### Searching crystals of four elements for a target effective hole mass

In this example we had 10 crystals of four elements and wanted to find one with an effective hole mass of 1.963 mₑ, within 0.070 mₑ. We calculated the effective hole mass with PBEsol in Quantum ESPRESSO, one candidate at a time.

Before starting, we collected the minimum direct gap of every candidate from earlier calculations, as shown in the following table.

| candidate | minimum direct gap (eV) |
|---|---|
| AlGaIn2P4 (I-4) | 1.42 |
| Al2In3As2P3 (Cm) | 0.88 |
| Al2InSb2As (I-4m2) | 0.35 |
| BaTi2PbO6 (Pm) | 2.00 |
| Li4TaAlO6 (Amm2) | 3.67 |
| CaMgAsBr (Pmm2) | 1.22 |
| Li2Ag2BrCl3 (R3m) | 2.42 |
| NbGaPb2O6 (P4/mmm) | 1.14 |
| NaLiH4N2 (Fdd2) | 2.20 |
| Y2AsPO8 (I-4m2) | 4.19 |

We used a trend seen in earlier results for crystals of four elements: those with a larger minimum direct gap mostly had a larger effective hole mass. This guided which candidate we picked. We began with Li2Ag2BrCl3 and obtained an effective hole mass of 0.940 mₑ. This was too low, so next we chose a crystal with a larger minimum direct gap: Li4TaAlO6, whose minimum direct gap is 3.67 eV. It gave 1.969 mₑ. With 1.969 mₑ, Li4TaAlO6 reached the target, so we stopped after two runs.